Which of these 16 crystals that contain selenium reaches a band gap of 0.329 eV within 0.060 eV? Running them in turn with WC in FLEUR MaX-R8.1. Structures were relaxed beforehand with a different method, PBE. Mean atomic mass is already known for every candidate. Listed below.

```
candidate	mean atomic mass (u)
Sn5Te4Se (C2/m)	118.3
GeSn2Se3 (P-3m1)	91.2
GaPSe4 (I-4)	69.4
InAgSe (P4/mmm)	100.6
MgZn2SeS2 (P3m1)	49.7
CdHg2Se3 (P3m1)	125.1
SnSeS (Imma)	76.6
TaCu3Se4 (P-43m)	85.9
Zn4TeSeS2 (P3m1)	66.5
SnSe2 (Pa-3)	92.2
Zn4Te2SeS (P3m1)	78.5
Zn2TeSe (P-4m2)	84.3
HgPbTeSe (Pmm2)	153.6
NaLiSeS (P3m1)	35.2
CrSe (wurtzite)	65.5
Mg3Se2S (Imm2)	43.8
```

Among crystals that contain selenium, earlier results link a higher mean atomic mass to a smaller band gap in most cases. The choice follows this. Started with SnSe2. Got 0.000 eV. This is below the target, so a crystal with a lower mean atomic mass is next: Zn4Te2SeS, with 78.5 u. It gives 0.245 eV. Linear estimate for mean atomic mass: 73.8 u. SnSeS is closest among those left, with 76.6 u. Value 0.344 eV. That matches the target of 0.329 eV. This is the crystal we looked for.